Which crystal, of 13 films that contain calcium, reaches a band gap of 6.24 eV, within 0.20 eV? Candidates are calculated singly with r2SCAN in the unnamed code.

Earlier calculations give the mean nearest-neighbour distance of each candidate:

```
candidate         crystal structure                     film  mean nearest-neighbour distance (Å)
CaMg2Sb2(10-11)               P-3m1                    7.1 Å                               2.8148
Sr2Ca2BiSbO(100)               I4mm                    7.1 Å                               2.7375
CaLa2Lu3(11-20)                   –  11 Å, Ca at the surface                               3.3874
KCaCO3F(11-20)                P-6m2                   10.3 Å                               1.7659
CaMgGe(110)            half-Heusler                   14.4 Å                               2.8511
CaClF(11-20)               P6_3/mmc                    3.9 Å                               2.3754
Ca2PN3(001)                    Cmce                    5.6 Å                               1.8574
CaSO4(001)                     Cmcm                   10.5 Å                               1.6181
CaGa2(10-10)               P6_3/mmc                   15.3 Å                               2.7879
BaCa5(100)                     C2/m                    9.8 Å                               3.8954
CaCu2S2(11-20)                P-3m1                   11.5 Å                               2.3948
CaRu2O6(11-20)                P-31m                   10.4 Å                               1.9116
Sr8Ca4As6O3(100)                  –   7 Å, Ca at the surface                               2.7204
```

The choice is guided by earlier results for films that contain calcium: where the mean nearest-neighbour distance is larger, the band gap is mostly smaller.

First: CaGa2(10-10). Result: 0.00 eV. That is too low, so the next candidate has a smaller mean nearest-neighbour distance: CaSO4(001), at 1.6181 Å. It gives 6.32 eV. The result lies within the tolerance, so this is the crystal being sought.